A crystal with a minimum direct gap of 1.55 eV, to within 0.20 eV, is to be found among 13 crystals that contain rubidium. Each candidate is calculated in turn with r2SCAN in VASP. The structures used here were obtained beforehand by relaxation with PBE.

The mean atomic mass of each candidate is already known and is listed below.

| candidate | mean atomic mass (u) |
|---|---|
| RbYHf2O6 (P4/mmm) | 62.7 |
| Rb2Al2SO3 (R-3m) | 38.1 |
| Cs2RbInF6 (Fm-3m) | 58.0 |
| Rb5NaSe3 (P-62m) | 76.4 |
| Rb2WO4 (spinel) | 59.8 |
| Rb2O (R-3m) | 62.3 |
| RbLiTe2 (P6_3/mmc) | 86.9 |
| RbAlO2 (Pna2_1) | 36.1 |
| Rb2Sn2I3Cl3 (Pmmm) | 89.5 |
| RbIO4 (F-43m) | 46.1 |
| Rb2SnBr6 (Fm-3m) | 85.5 |
| RbNaTiF6 (F-43m) | 30.0 |
| Rb2SnI3Br3 (Fmm2) | 101.1 |

The choice was guided by earlier results for crystals that contain rubidium, in which the minimum direct gap is mostly smaller where the mean atomic mass is higher.

For the first candidate, Rb2Sn2I3Cl3, a value of 0.29 eV is found.

The last value lies below the target. Moving to a lower mean atomic mass, Rb2SnBr6 (85.5 u) is calculated, and 1.66 eV is obtained.

The target of 1.55 eV is matched within the tolerance by this crystal, and the search was closed after two runs.